# Which of the crystals of space group P2/m has the mean nearest-neighbour distance we want

Calculations with LDA in SIESTA, made one candidate at a time, are used to find which of 11 crystals of space group P2/m reaches a mean nearest-neighbour distance of 2.712 Å, within 0.020 Å. The candidates and their known values of mean atomic mass are these:

| candidate | mean atomic mass (u) |
|---|---|
| TaNb3Se8 | 91.0 |
| FePdTe2Se2 | 95.9 |
| VMoSn2Se8 | 84.7 |
| ZrHfS4 | 66.3 |
| YSc2InN4 | 43.7 |
| TaVO5 | 44.6 |
| WMo3 | 117.9 |
| ZrPtSe2S2 | 84.7 |
| MnGaSe2Br | 72.5 |
| TiPtTe4 | 125.6 |
| Nb3W | 115.6 |

Looking at earlier results for crystals of space group P2/m, a higher mean atomic mass generally comes with a larger mean nearest-neighbour distance. This trend, limited to crystals of space group P2/m, shapes the search. The search opens with YSc2InN4, and the result is 2.258 Å. The last result is too low. Going to a higher mean atomic mass means TaNb3Se8, with 91.0 u, and its result is 2.550 Å. A straight line through the last two points suggests a mean atomic mass near 117.2 u. Of those left, WMo3 (117.9 u) comes closest, and yields 2.703 Å. With that result, the search has found its crystal, after three runs.